Which of the crystals of space group Imma that contain oxygen meets a band gap target

One candidate at a time, the band gap is calculated with LDA in VASP 6.6.1 until one of 13 crystals of space group Imma that contain oxygen gives 5.0 eV within 0.2 eV.

Candidates and their volume per atom from prior calculations:

| candidate | volume per atom (Å³) |
|---|---|
| RbVFeO6 | 12.363 |
| NaAlH2CO5 | 9.259 |
| AlAgH2CO5 | 9.456 |
| BaSrO2 | 18.540 |
| MgSn2O4 | 13.409 |
| ScAlMgO4 | 10.419 |
| MgGe2O4 | 11.222 |
| LaFeO3 | 10.776 |
| BaPbO3 | 15.430 |
| LiAlH2CO5 | 8.700 |
| RbVNiO6 | 12.096 |
| ScZnAlO4 | 10.332 |
| MgSi2O4 | 10.307 |

Among crystals of space group Imma that contain oxygen, those with a larger volume per atom have mostly had a smaller band gap in earlier results. The choice follows this trend. The first candidate, RbVFeO6, gives 0.0 eV. A smaller volume per atom should raise the result. Candidate LiAlH2CO5 (8.700 Å³) gives 5.1 eV. This crystal is the one sought. Search complete.